NiPd (R-3m): density against biaxial strain in the (0001) plane

For NiPd (R-3m), the density depends on the biaxial strain in the (0001) plane. This search finds the biaxial strain in the (0001) plane that gives a density of 10.108 g/cm³, within 0.010 g/cm³. The calculations are done with SevenNet-0 in SevenNet. Only the settings -0.75, 0, +0.75 and +1.5 % are available for runs.

At 0 %, the first run gives 10.199 g/cm³.

The current value is too high. It is known that stretching a crystal usually lowers its density. The search therefore moves to +0.75 %, which gives 10.103 g/cm³.

The result is close enough to the target. The search finishes after two runs.

From the runs, the setting for exactly 10.108 g/cm³ is estimated at about +0.711 % by interpolation.